The task is to find the biaxial strain in the (0001) plane at which MnSnO3 (R-3) has a mean nearest-neighbour distance of 2.108 Å, to within 0.003 Å. Each run uses PBE in SIESTA 5.4.2. Runs can only be done at -3, -1.5, 0, +1.5 and +3 %. Nothing in between is available.

The first run, at +3 %, gives 2.134 Å. The value so far is too high. Since stretching a crystal usually moves its atoms apart, the next run moves to +1.5 %, which gives 2.118 Å.

A straight line through the two latest runs crosses the target at about +0.6 %. The run at 0 %, nearest to this, gives 2.103 Å. Settings 0 % and +1.5 % are neighbours, and their results enclose 2.108 Å. Both miss the tolerance. The best available choice is 0 %, giving 2.103 Å, while a straight line between the two results crosses the target at about +0.5 %.